## Screening films that contain aluminium for a chosen ionisation energy

Among 11 films that contain aluminium, I searched for one with an ionisation energy within 0.1 eV of 6.5 eV, calculating the candidates one at a time with LDA in CP2K. Before the calculations, the crystal structures had been relaxed with PBEsol.

The following table shows, for every candidate, the band gap known from earlier calculations.

```
candidate          crystal structure                     film  band gap (eV)
Al2In2As3P(010)                   Cm                    6.2 Å            0.4
Y2ScAlO6(11-20)                  R-3                    8.2 Å            3.6
YScAlN3(11-20)                  P3m1                    6.4 Å            1.3
Al2CS(11-20)                     R3m                    3.4 Å            1.9
AlIn2Sb2As(11-20)               P3m1                   11.1 Å            0.7
AlAs(110)                          –  14 Å, As at the surface            0.8
Al3InN4(010)                      Cm                    4.8 Å            1.1
AlHO2(010)                      Pnma                    7.1 Å            3.9
Al2O3(110)                      C2/m                    5.7 Å            3.9
ScAl2InO6(10-10)               P-3m1                   11.2 Å            1.8
AlGa3As3P(11-20)                 R3m                    4.0 Å            1.6
```

I relied on a trend seen in earlier results for films that contain aluminium: where the band gap is larger, the ionisation energy is mostly higher as well.

For the first candidate, AlAs(110), the ionisation energy is 5.4 eV.

Too low, so I looked for a larger band gap and took Al2CS(11-20) (1.9 eV). The result is 4.8 eV.

Against the rule of thumb, Al2CS(11-20) took the result further from the target. The band gap alone does not decide the outcome, and the search goes on. Since the result is too low, the next candidate has a larger band gap. I chose AlHO2(010) (3.9 eV), which gives 6.8 eV.

A straight line through the last two results puts the target at a band gap of about 3.6 eV. Of the remaining candidates, Y2ScAlO6(11-20) comes nearest, at 3.6 eV. It gives 6.4 eV.

So this is the crystal that the search was meant to find, reached after four runs.